Looking through crystals of three elements for the right formation energy

To find which of 11 crystals of three elements reaches a formation energy of -0.88 eV/atom (within 0.10 eV/atom), I calculated candidates one after the other using MACE-MPA-0 in MACE. Here is the mean nearest-neighbour distance for each candidate, taken from earlier calculations:

| candidate | structure | mean nearest-neighbour distance (Å) |
|---|---|---|
| Ag3Au3Sn2 | Amm2 | 2.95 |
| ZnAg2O2 | P2_1/c | 2.07 |
| SrHfO3 | Cmcm | 2.20 |
| TaNb3N4 | R-3m | 2.21 |
| FeCo2Ni | P4/mmm | 2.51 |
| CaOsS3 | I4/mcm | 2.49 |
| Sc3GaO6 | R-3 | 2.03 |
| Ta5WC6 | Cmmm | 2.21 |
| Lu4Y2O9 | R3 | 2.22 |
| SrHfO3 | I4/mcm | 2.20 |
| NbIrSi | Pnma | 2.50 |

Earlier results for crystals of three elements show that those with a larger mean nearest-neighbour distance mostly have a higher formation energy as well, so I used that to guide the choice.

CaOsS3 came first and gave -0.71 eV/atom. That is too high, so the next candidate needed a smaller mean nearest-neighbour distance: TaNb3N4, with 2.21 Å. It gave -0.93 eV/atom. That puts it within the tolerance, so I stopped the search with this crystal.